Finding the right share of Se replaced by Te for a chosen lattice parameter b in ZrSeS (single layer)

At which share of Se replaced by Te does the lattice parameter b of ZrSeS (single layer) reach 6.441 Å, to within 0.005 Å? Calculations with PBEsol in the unnamed code can answer that. The search is confined to 0, 25, 50 and 75 %, as these are the only settings at which runs can be made.

The first run, at 75 %, gives 6.477 Å. With the first run at a limit of the range and its value too high, the remaining candidates all lie on one side. Trying 25 % next gives 6.412 Å.

By a linear estimate from the last two runs, the target lies near 47 %. The run at 50 %, the nearest setting available, gives 6.439 Å. That meets the target within the tolerance, so no further runs are needed.